Finding the strain along [001] under uniaxial stress for a target density in PtIrRuMo3 (Amm2)

The task is to find the strain along [001] under uniaxial stress that gives PtIrRuMo3 (Amm2) a density of 14.514 g/cm³. The result may differ from the target by 0.010 g/cm³. Each run uses r2SCAN in VASP. The only settings that can be computed are -2.4, -1.2, 0, +1.2 and +2.4 %.

We begin with a run at 0 %. This gives 14.445 g/cm³.
The last value was too low. It is known that stretching a crystal usually lowers its density. We therefore try −2.4 %. With this setting the result is 14.563 g/cm³.
The last two runs define a straight line. That line meets the target at about −1.4 %. The next run is at the nearest available setting, −1.2 %, and gives 14.514 g/cm³.
This is within the tolerance of the target. The search stops here.